For LiIO3 (P6_3), we look for the thickness of a film with (10-10) faces at which the minimum direct gap equals 4.250 eV to within 0.050 eV. Each run uses SCAN in VASP 6.6.1. Before these calculations, all structures were relaxed with a different method, PBEsol. Runs are possible only at 4.7, 9.4, 14 and 18.7 Å, so the answer is limited to these settings.

At 14 Å, the first result is 3.997 eV. The result falls short of the target. To find the direction, we run at 9.4 Å and obtain 4.238 eV. This is within the tolerance, so the search stops here.